This search looked among 9 crystals that contain nitrogen for one with a formation energy of -0.46 eV/atom, within 0.03 eV/atom. Candidates were calculated one after another using vdW-DF3-opt2 in Quantum ESPRESSO 7.5. The table below lists the volume per atom of the candidates, taken from earlier calculations.

| candidate | structure | volume per atom (Å³) |
|---|---|---|
| GaN | zinc blende | 11.533 |
| ZrSi5N8 | I-4 | 10.645 |
| AlN | P4_2/mnm | 11.014 |
| Si5SnN8 | I-4 | 10.562 |
| HfSi5N8 | I-4 | 10.607 |
| Ga2In4As3N3 | P3m1 | 20.082 |
| AlGaPN | P3m1 | 15.702 |
| Si5GeN8 | I-4 | 9.992 |
| Al3Ga2InN6 | P3m1 | 11.713 |

The choice of the next candidate was guided by earlier results for crystals that contain nitrogen: in these, a larger volume per atom was mostly found together with a higher formation energy.

The first calculation, for Ga2In4As3N3, gave a formation energy of 0.03 eV/atom.

To bring the value down, a smaller volume per atom was needed. AlGaPN, with a volume per atom of 15.702 Å³, came next and gave -0.44 eV/atom.

The value was within the tolerance, so this crystal was taken as the result of the search.